Tuning the mean nearest-neighbour distance of Ti5Al2C3 (R-3m) by biaxial strain in the (0001) plane

The question considered here is the biaxial strain in the (0001) plane at which Ti5Al2C3 (R-3m) attains a mean nearest-neighbour distance of 2.2692 Å, with a tolerance of 0.0020 Å. Calculations with PBEsol, carried out in VASP 6.6.1, are used to answer it. Calculations are available only at -1.5, 0, +1.5 and +3 %.

Initially, a run is made at 0 %. It returns 2.2427 Å.

So far the result is too low. It is known that stretching a crystal usually moves its atoms apart. The search therefore moves to +3 %, and the result there is 2.2705 Å.

With this result inside the tolerance, the search is complete after two runs.